Control of minimum direct gap in Ge2SiN4 (P2_1/m) by biaxial strain in the (010) plane

We seek the biaxial strain in the (010) plane for which the calculated minimum direct gap of Ge2SiN4 (P2_1/m) equals 3.1 eV within 0.1 eV. All runs use PBE in GPAW 26.7.0. Only the settings -2.4, -1.6, -0.8 and 0 % can be computed.

The first run, at 0 %, gives 2.6 eV. An extreme setting was used first, and the value it produced is below the target. Because no setting lies further out, the search proceeds inward to -0.8 %, which gives 2.8 eV. Continuing in the same direction, the next run is at -1.6 %, giving 2.9 eV. The value moved toward the target without reaching it, so we continue to -2.4 %. The result is 3.1 eV. The result lies within the tolerance of the target value, and the search stops after four runs.